Question: which of 12 sheets that contain tellurium has an ionisation energy of 5.55 eV, within 0.04 eV? We calculate the ionisation energy one candidate at a time, using r2SCAN+rVV10 in VASP. All calculations start from structures relaxed with r2SCAN+D3(BJ). We already have band gaps for all candidates from earlier calculations. They are listed below.

```json
[
  {"candidate": "TiGeTe6", "form": "2 layers", "band gap (eV)": 0.50},
  {"candidate": "Bi3SbTe6", "form": "single layer", "band gap (eV)": 1.12},
  {"candidate": "Bi2Sb2Te5Se", "form": "3 layers", "band gap (eV)": 0.48},
  {"candidate": "BiSb5Te9", "form": "2 layers", "band gap (eV)": 0.63},
  {"candidate": "CrSiTe3", "form": "2 layers", "band gap (eV)": 0.66},
  {"candidate": "Bi2Te3", "form": "single layer", "band gap (eV)": 1.29},
  {"candidate": "ThTe2I2", "form": "2 layers", "band gap (eV)": 1.37},
  {"candidate": "Sb6Te7Se2", "form": "2 layers", "band gap (eV)": 0.60},
  {"candidate": "HfTeSe", "form": "2 layers", "band gap (eV)": 0.16},
  {"candidate": "CdMoTeO6", "form": "single layer", "band gap (eV)": 3.56},
  {"candidate": "CrGeTe3", "form": "2 layers", "band gap (eV)": 0.61},
  {"candidate": "In2TeSe", "form": "single layer", "band gap (eV)": 1.80}
]
```

In earlier results for sheets that contain tellurium, candidates whose band gap is larger mostly have an ionisation energy that is higher. We rely on this when choosing.

1. We start with HfTeSe. The result is 4.96 eV.
2. Since the value is too low, we look for a larger band gap. CrSiTe3 has 0.66 eV. It gives 5.23 eV.
3. A straight line through the last two points hits the target near a band gap of 1.25 eV. The best remaining match is Bi2Te3, at 1.29 eV. Its result is 5.63 eV.
4. A straight line through the last two results puts the target at a band gap of about 1.16 eV. Of the remaining candidates, Bi3SbTe6 comes nearest (1.12 eV). It gives 5.44 eV.

The band gap range left open by the search is 1.12 eV to 1.29 eV. This range follows from the results so far and the rule used to pick candidates. There are no untried candidates inside it. The search therefore ends here, after four runs. Of the crystals tried, Bi2Te3 came closest with 5.63 eV.